This study searches 12 films that contain potassium for an ionisation energy of 4.81 eV within 0.06 eV. Each candidate is evaluated in turn with PBEsol as implemented in GPAW. For each candidate, the band gap is already available from earlier calculations and is reported below.

```
candidate,crystal structure,film,band gap (eV)
K2PtH4(100),I4/mmm,11.3 Å,2.5
Cs2KI3(001),–,"10 Å, Cs at the surface",3.8
KLiZnS2(100),I-4m2,5.9 Å,1.4
RbKZn2P2(11-20),–,"8 Å, Rb at the surface",1.3
KInTe2(101),I4/mcm,8.3 Å,1.3
K2MgCl4(100),I4/mmm,7.4 Å,4.2
K2S3(100),Cmc2_1,3.6 Å,1.9
KTlCl2(001),–,"12 Å, Tl at the surface",3.0
KMg3In2Bi3(100),–,"7 Å, In at the surface",0.2
K4NaCl5(001),I4/m,6.1 Å,5.0
KAgBr2(10-10),P-3m1,7.3 Å,2.2
KCSN(010),Pbcm,9.9 Å,4.2
```

In the case of films that contain potassium, earlier work shows that a larger band gap is largely associated with a higher ionisation energy, and the search is steered accordingly.

The search starts with KAgBr2(10-10), yielding 5.33 eV.

Since the result lies above the target, the next candidate should have a smaller band gap. The choice is RbKZn2P2(11-20) (1.3 eV), giving 3.45 eV.

A linear estimate from the last two results suggests that the target corresponds to a band gap near 2.0 eV. The nearest remaining candidate is K2S3(100), with 1.9 eV, which yields 4.80 eV.

The result for K2S3(100), 4.80 eV, meets the target, completing the search after three runs.